# Biaxial strain in the (010) plane needed for a chosen band gap in Al2InN3 (Cc)

The question is which biaxial strain in the (010) plane gives Al2InN3 (Cc) a band gap of 2.06 eV, within 0.01 eV. It was answered by calculations with PBEsol in VASP. Bear in mind that we can only look at -1.5, -0.75, 0, +0.75 and +1.5 %, since those are the settings for which runs can be done here.

At +1.5 %, the starting point, the result is 1.96 eV. The first run sat at one end of the available settings and its value came out too low. That leaves only the settings on one side, so the next run uses 0 %, which gives 2.03 eV.

From the last two runs, a linear estimate places the target at about -0.64 %. At -0.75 %, the closest available setting, the result is 2.06 eV. The search is finished: the result lies within the tolerance, reached in three runs.